For Mn3Al3Ir2 (P-6m2), the strain along [0001] under uniaxial stress is sought at which the transverse strain comes to -0.193 %, with a tolerance of 0.020 %. The runs are PBE calculations performed in VASP. The available runs are restricted to -2, -1, +1 and +2 %, and no intermediate settings can be computed.

At +1 %, the first calculation yields -0.095 %.

The current value is too high. It is known that a crystal that is stretched in one direction usually shrinks across it. The search therefore moves to +2 %, which yields -0.195 %.

This value meets the target of -0.193 % within the tolerance, and no further run is needed.

From interpolation between the calculated points, a value of exactly -0.193 % corresponds to about +1.98 %.